The task is to find which of 16 crystals of four elements has a bulk modulus of 109.9 GPa, within 6.0 GPa. Single-candidate runs with SevenNet-l3i5 in SevenNet are used. The candidates and their volume per atom, taken from earlier calculations:

| candidate | structure | volume per atom (Å³) |
|---|---|---|
| MnFe2Ni5Pt4 | Pmmm | 12.97 |
| Cr2WMoN4 | P3m1 | 9.35 |
| MgZnRh4O8 | F-43m | 11.57 |
| ScTaPb2O6 | Amm2 | 14.22 |
| La2TiZnO6 | Fm-3m | 12.44 |
| Sb2AsPO10 | C2 | 13.45 |
| Zr2HfSiO8 | P2/m | 11.83 |
| Y2AlRe2Sb | Amm2 | 21.29 |
| Sc2TiAlO6 | P4/mmm | 10.57 |
| MgZnCdS3 | P3m1 | 23.08 |
| MgZrZnRu | F-43m | 17.08 |
| YSc2AlO6 | P-6m2 | 12.59 |
| Hf2GeSnO8 | P2 | 11.64 |
| ZnCd2CuO4 | P3m1 | 14.44 |
| Al4Sb2AsP | R3m | 26.03 |
| Ba3ZrNb2O9 | P4/mmm | 14.70 |

In earlier results for crystals of four elements, volume per atom and bulk modulus mostly move in opposite directions, with a larger volume per atom corresponding to a lower bulk modulus. Candidates are chosen accordingly.

First, La2TiZnO6 is calculated, giving 169.6 GPa.

The value is above the target. The next candidate, MgZrZnRu, has a larger volume per atom (17.08 Å³) and gives 104.9 GPa.

This is within the tolerance of the target, so this crystal is the one sought.